This section looks for the pressure at which the maximum zone-centre phonon frequency without LO shift of Cu2AgSb (F-43m) comes to 143.24 cm⁻¹ (to within 0.90 cm⁻¹). The calculations use PBEsol in GPAW. Only the settings 0, 2, 4 and 6 GPa are available for calculation.

We begin at 0 GPa, which gives 130.34 cm⁻¹. With the first run already at an end of the range and its value too low, there was just one direction left to go. Moving that way to 4 GPa gave 143.38 cm⁻¹.

With 143.38 cm⁻¹ at 4 GPa, the result is close enough to 143.24 cm⁻¹, and the search ends after two runs. If we interpolate between the runs, the value of exactly 143.24 cm⁻¹ corresponds to about 3.96 GPa.